The search covers 14 crystals that contain fluorine. Target: a volume per atom of 16.93 Å³, within 0.40 Å³. Each candidate is calculated in turn, with PBE in CP2K 2026.2.

Below, each candidate appears with its known mean atomic mass.

```
candidate          structure  mean atomic mass (u)
BaHF            half-Heusler                    52
TlF3                    R-3c                    65
BaWF6                  Fm-3m                    54
BiClF2                P4/mmm                    71
CuAsF4                  Cmmm                    36
BaGaCuF6                P312                    43
NaLiCr2F8               Immm                    24
RbZnF3      cubic perovskite                    42
BaLiGaF6                P312                    36
Ba2Rh2N3F3              Fmm2                    58
BaPbF4                  R-3m                    70
RbNbF3      cubic perovskite                    47
K2GaAgF6               Fm-3m                    37
BaSrF4                P4/nmm                    50
```

Earlier results cover crystals that contain fluorine. In these, the volume per atom is mostly larger where the mean atomic mass is higher. The search uses this as a guide.

NaLiCr2F8 is calculated first. It gives 12.53 Å³. This undershoots. The search turns to K2GaAgF6, whose mean atomic mass is higher at 37 u. The result is 16.50 Å³. The result falls short of the target. So the search moves to a higher mean atomic mass, picking RbZnF3 (42 u). The result is 14.84 Å³. Against expectation, RbZnF3 moved the result away from the target. The mean atomic mass does not explain everything. Being too low, the last result points to a higher mean atomic mass. RbNbF3, with 47 u, is calculated next and gives 16.84 Å³. This crystal fits the requirement. No further candidates are needed.